## Selection among crystals that contain carbon by elastic constant C13

Among 12 crystals that contain carbon, we seek a crystal whose elastic constant C13 equals 61.9 GPa to within 5.0 GPa. Candidates are calculated one after the other with PET-OMAD-S, using UPET. The following table lists the candidates together with their formation energy, taken from earlier calculations.

| candidate | formation energy (eV/atom) |
|---|---|
| Ti3Si5C8 (P-4) | −0.084 |
| Hf2TaC3 (P-3m1) | −0.953 |
| TaSi5C6 (P3m1) | −0.135 |
| ZrSiGeC (P3m1) | −0.108 |
| Si5GeC4 (R3m) | −0.033 |
| Zr2Ta2SiC3 (R3m) | −0.760 |
| Ga4C3 (R-3m) | 0.509 |
| SiGe3C2 (P6_3/mmc) | 0.856 |
| Cd3Si3B2C2 (P-6m2) | 0.733 |
| Cd3Sn3B2C2 (P-6m2) | 0.934 |
| Zr2NbCN2 (P3m1) | −1.487 |
| Nb2V2CN3 (P4mm) | −0.996 |

Within crystals that contain carbon, those with a higher formation energy have in earlier results mostly shown a lower elastic constant C13. The next candidate is chosen with this in mind.

Nb2V2CN3 is calculated first and gives 168.8 GPa. Too high a result calls for a higher formation energy. The candidate Cd3Si3B2C2, at 0.733 eV/atom, gives 62.9 GPa. The crystal sought has thereby been found, after two runs in total.